**Tuning the band gap of MgPbSeS (R3m) by pressure**

Which pressure gives MgPbSeS (R3m) a band gap of 1.74 eV, within 0.01 eV? Runs with PBE in Quantum ESPRESSO settle it. The available settings are 0, 2, 4 and 6 GPa, and no others can be run.

Starting at 0 GPa gives 1.80 eV. Starting at the extreme setting left a value that is too high. Every remaining setting lies on one side. The next run uses 2 GPa and gives 1.75 eV. The result lies within the tolerance, so no further run is needed.